**Finding the share of Ge replaced by Si that gives Ge4Sn (C2/m) a chosen lattice parameter a**

The question is which share of Ge replaced by Si brings the lattice parameter a of Ge4Sn (C2/m) to 13.7013 Å within 0.0300 Å. It is answered by runs with GFN1-xTB in tblite. The available settings are limited to 0, 12.5, 50, 87.5 and 100 %.

The first run, at 50 %, gives 13.6450 Å. The value is below the target. With one point the direction is unknown. A second run at 100 % gives 13.4935 Å. That moved away from the target. So the search turns to the other side, at 12.5 %, which gives 13.7803 Å. Neither 12.5 % nor 50 % gives a result within the tolerance. They are neighbours, and 13.7013 Å lies between their results. The nearest is 50 %, with 13.6450 Å. A straight line between the two reaches the target at about 34 %.